Task: find which of 11 point defects in crystals that contain sulfur had a change in volume per atom of -0.9 %, within 0.1 %. The change in volume per atom was calculated with PBE+D3(BJ) in GPAW, one candidate at a time. Values of distance to the site's neighbours from earlier calculations, one per candidate:

```
candidate	crystal structure	defect	mean distance to neighbours (Å)
TaMoSe2S2	P-6m2	25% Sb	2.7471
Mg2Cd4Se3S3	P-3m1	25% Ag	2.7106
Ga2In6Se5S3	Pm	10% Br	2.7758
VSbS4	P-6m2	Hg-doped, cell of 24 atoms	2.6336
Mo4TeSeS6	P3m1	P-doped, cell of 36 atoms	2.4299
Ga2In2Se3S	P3m1	Hg-doped, cell of 32 atoms	2.6321
ZrTiS4	P-3m1	6.25% As, +1% biaxial strain in the (0001) plane	2.5881
Sn2SeS3	P3m1	I-doped, cell of 24 atoms	3.0253
Ga3InSe3S	P3m1	I-doped, cell of 32 atoms	2.8413
Ga4Te2SeS	P3m1	4.17% Si	2.5457
W4SeS7	Pm	14.3% P	2.4244
```

For point defects in crystals that contain sulfur, earlier results showed distance to the site's neighbours and change in volume per atom rising together: where the distance to the site's neighbours was larger, the change in volume per atom was mostly larger as well. The candidates were chosen accordingly.

Run 1 was on I-doped Ga3InSe3S. The change in volume per atom came to 1.9 %.

To bring the value down toward the target, a smaller distance to the site's neighbours was tried: ZrTiS4 with 6.25% As, at 2.5881 Å, which gave -0.9 %.

That matched the target of -0.9 % within the tolerance, and the search among crystals stopped here.